This section determines the strain along [111] under uniaxial stress for which ZnS (zinc blende) has a density of 3.98 g/cm³, with a tolerance of 0.01 g/cm³. The calculations were done with MACE at the MACE-MPA-0 level. Permitted settings for the runs: -2, -1, 0, +1 and +2 %.

A first calculation at +2 % yields 3.96 g/cm³. The current result is too low. Since stretching a crystal usually lowers its density, the next run uses 0 %, on the side this indicates. It gives 4.00 g/cm³. The linear estimate is +1.0 %. The next run is therefore at +1 %, and it gives 3.98 g/cm³. This meets the target: at +1 % the value is 3.98 g/cm³, after three runs in total.